Finding the pressure that gives Ba2SrTi3O9 (Cmmm) the wanted volume per atom

Using PW91 in SIESTA, we look for the pressure at which the volume per atom of Ba2SrTi3O9 (Cmmm) equals 12.367 Å³ to within 0.060 Å³. Keep in mind that calculations are available only at 0, 5, 10 and 20 GPa, so the answer has to be one of these settings.

At 10 GPa, the first calculation yields 12.104 Å³. So far the result is too low. Recall that pressure lowers the volume per atom. Following that, we try 0 GPa next and obtain 12.755 Å³. The linear estimate through the last two runs is about 6.0 GPa. At 5 GPa, the nearest setting available, the result is 12.408 Å³. The target is met within the tolerance, and the search is complete.